The pressure of CsPbBr3 (cubic perovskite) is to be brought to -1.13 GPa, within 0.05 GPa, by choosing the isotropic strain. Calculations use PBE in the unnamed code. Only the settings +0.6, +1.2, +1.8, +2.4 and +3 % are available for calculation.

The search starts at +3 %, which gives -1.33 GPa.

The search has so far given a value that is too low. We used the fact that compressing the lattice raises the pressure to choose the next setting. That setting is +2.4 %. The result is -1.11 GPa.

This result matches the target of -1.13 GPa within the tolerance. The search ends here, after two runs.